**Screening crystals that contain scandium for a desired mean nearest-neighbour distance**

The aim is to identify which of 11 crystals that contain scandium has a mean nearest-neighbour distance of 1.9421 Å, to within 0.0300 Å. The mean nearest-neighbour distance is calculated with r2SCAN in VASP 6.6.1, one candidate at a time. The table below gives the mean atomic mass of the candidates, known before the search begins.

| candidate | structure | mean atomic mass (u) |
|---|---|---|
| ScIn3N4 | P3m1 | 55.7 |
| Sc2AlRuO6 | R-3 | 31.4 |
| ScAlO3 | Cm | 24.0 |
| LaSc2AlN4 | I-4m2 | 39.0 |
| ScHfVW2Mo | Cm | 123.0 |
| La3Lu4ScS12 | Pm | 77.3 |
| Mg2ScTaO6 | P4/mmm | 37.1 |
| ScInBi2O6 | R3 | 67.4 |
| ScPt2Sn | Heusler | 138.5 |
| LaSc2AlO6 | R3 | 35.2 |
| LuScAl2O6 | R3 | 37.0 |

The choice of candidates draws on earlier results for crystals that contain scandium, which indicate that a higher mean atomic mass mostly goes together with a larger mean nearest-neighbour distance.

The search begins with ScPt2Sn, for which the calculation gives 2.8481 Å. This value is too high, so a crystal with a lower mean atomic mass is considered next: LaSc2AlN4, whose mean atomic mass is 39.0 u. It gives 2.1651 Å. Since the result exceeds the target, the next candidate is chosen with a lower mean atomic mass. This is ScAlO3, with a mean atomic mass of 24.0 u, and its calculation yields 1.8870 Å. A straight line through the last two results places the target at a mean atomic mass of about 27.0 u. Of the remaining candidates, Sc2AlRuO6 comes nearest, with 31.4 u, and it gives 1.9469 Å. As this value is within the tolerance of the target, the search is concluded, and this crystal is the one sought.